This search goes through 12 crystals that contain indium to find one with an elastic constant C33 of 122.15 GPa, within 10.00 GPa. Candidates are calculated one by one with SevenNet-0, using SevenNet 0.13.0.

Before choosing, we collect what is already known. Earlier calculations provide the formation energy for each candidate:

| candidate | structure | formation energy (eV/atom) |
|---|---|---|
| Al2Ga3InSb6 | P3m1 | -0.1462 |
| CaInAsO | P6_3mc | -1.4101 |
| Sc2GaInO6 | P-3m1 | -2.5107 |
| HfMnIn2Si2 | P-3m1 | 0.1072 |
| NaInO | P4/mmm | -0.9655 |
| ZnInNiP | P3m1 | -0.1873 |
| AlIn2Bi3 | P3m1 | 0.0393 |
| Zr3AlIn2 | P4/mmm | -0.4025 |
| Y3AlIn2N6 | P3m1 | -0.8974 |
| MgInBi | P4/nmm | -0.0995 |
| Al4InBN6 | P3m1 | -0.9086 |
| Sc3InN4 | P4/mmm | -1.4037 |

The choice is guided by earlier results for crystals that contain indium. In these, the crystals with a higher formation energy mostly have a lower elastic constant C33.

1. First, NaInO is calculated. The result is an elastic constant C33 of 180.12 GPa.
2. To lower the result, we choose a higher formation energy. The candidate Zr3AlIn2 (-0.4025 eV/atom) gives 119.68 GPa.

The value is within the tolerance. This crystal is therefore the one sought, and the search ends after two runs.